## Target band gap for SrIBr (P4/nmm): a search over the pressure

At which pressure does the band gap of SrIBr (P4/nmm) come to 3.060 eV, within 0.006 eV? I answered this with calculations using PBE+D3(BJ) in Quantum ESPRESSO 7.5. Only 0, 0.5, 1 and 1.5 GPa can be used as settings.

A first run at 0 GPa results in 3.137 eV.

First run: an extreme setting, and the value is too high. There is nothing further out in that direction, so the search moves the other way. 1 GPa gives 3.059 eV.

The value is within the tolerance, so the search was complete after two runs.